Here we search for the share of Ti replaced by Hf that gives Ti3VO8 (Cm) a density of 6.11 g/cm³, with a tolerance of 0.20 g/cm³, by running PBE calculations in CP2K. Runs are available at 0, 33.3, 66.7 and 100 % and at no other settings.

We start at 0 % and get 3.68 g/cm³.

The value from the first run, made at the end of the range, is too low. The remaining settings all lie on one side, so 66.7 % comes next. It yields 6.06 g/cm³. This result is close enough to the target, so the search stops after two runs.